**Searching crystals that contain phosphorus for a target longitudinal speed of sound**

Among 10 crystals that contain phosphorus, we search for a longitudinal speed of sound of 6.31 km/s, with a tolerance of 0.10 km/s. The longitudinal speed of sound is calculated for one candidate after another, with PBEsol in VASP 6.6.1.

The table below lists the mean nearest-neighbour distance of each candidate. These values come from earlier calculations.

\begin{tabular}{lrr}
\hline
candidate & structure & mean nearest-neighbour distance (Å) \\
\hline
Ga5InP6 & Pmm2 & 2.368 \\
GaAlP2 & Pmn2\_1 & 2.358 \\
Al2InP3 & I-4m2 & 2.401 \\
Nb2As3P & Cm & 2.534 \\
NaSrIn3P4 & P-43m & 2.646 \\
VFeP & half-Heusler & 2.288 \\
TiCoP & half-Heusler & 2.333 \\
Al4P3N & Pm-3m & 2.425 \\
BaIr2P2 & I4/mmm & 2.552 \\
Ga4SbAs2P & Pmm2 & 2.428 \\
\hline
\end{tabular}

The choice was guided by earlier results for crystals that contain phosphorus. In that group, those with a larger mean nearest-neighbour distance mostly have a lower longitudinal speed of sound.

The search begins with GaAlP2. Its longitudinal speed of sound is 6.78 km/s. The value is too high, so the next crystal needs a larger mean nearest-neighbour distance. We try Al2InP3 (2.401 Å) and get 6.37 km/s. That matches the target of 6.31 km/s within the tolerance. The search ends with this crystal.